**Finding the biaxial strain in the (100) plane that gives HfNb2VN4 (P2/m) a chosen mean nearest-neighbour distance**

Which biaxial strain in the (100) plane gives HfNb2VN4 (P2/m) a mean nearest-neighbour distance of 2.137 Å, within 0.001 Å? Calculations with PET-OMAD-S, carried out in UPET, settle this. No settings other than -1.6, -0.8, 0, +0.8 and +1.6 % can be run.

The search begins at 0 %, which yields 2.149 Å. The value so far is too high. It is known that stretching a crystal usually moves its atoms apart. The next run therefore uses -1.6 %, which gives 2.137 Å. This meets the target of 2.137 Å within the tolerance. Two runs were needed in total.